### Crystals that contain sulfur with a prescribed density

Problem: which of 15 crystals that contain sulfur has a density of 5.7 g/cm³, within 0.2 g/cm³? The density is calculated with CHGNet 0.3.0 in the chgnet package, one candidate at a time. The following table lists the mean atomic mass of the candidates, which is known beforehand.

```
candidate     structure  mean atomic mass (u)
Zn2Hg2Te2SeS       P3m1                 112.3
KZrCuS3            Cmcm                  48.3
Cu2GeS3              Cc                  49.3
ZnCuAgSnS4          I-4                  60.5
MgCdSeS            Pmm2                  61.9
AuSbSeS            Amm2                 107.4
Ge2TeS           P4/mmm                  76.2
ZnCu2SnTe3S          P1                  90.8
Cr4AlCuS8         F-43m                  39.6
Pd4S            P-42_1c                  91.5
ZnCd3S4           P-43m                  66.4
Rb2PtS2            Immm                  86.0
ZnCu2GeS4         I-42m                  49.2
CdCu2SnS4         I-42m                  60.8
ZnAg2SnS4         I-42m                  66.0
```

For crystals that contain sulfur, earlier results indicate that the density is mostly higher where the mean atomic mass is higher. The choice of candidates follows this trend.

Cu2GeS3 is calculated first and gives 4.4 g/cm³.

Since the value is below the target, we move to a higher mean atomic mass and take ZnCd3S4, whose mean atomic mass is 66.4 u. The result is 4.5 g/cm³.

Too low. Next is a crystal with a higher mean atomic mass, namely Rb2PtS2 (86.0 u), which gives 5.2 g/cm³.

Fitting a straight line to the last two results gives a mean atomic mass of roughly 100.0 u. Of those left, AuSbSeS (107.4 u) is nearest, and its value is 7.9 g/cm³.

A line through the last two points meets the target at a mean atomic mass of about 90.0 u. ZnCu2SnTe3S, with 90.8 u, lies closest and yields 5.6 g/cm³.

The result is within the tolerance, so this is the crystal that was looked for.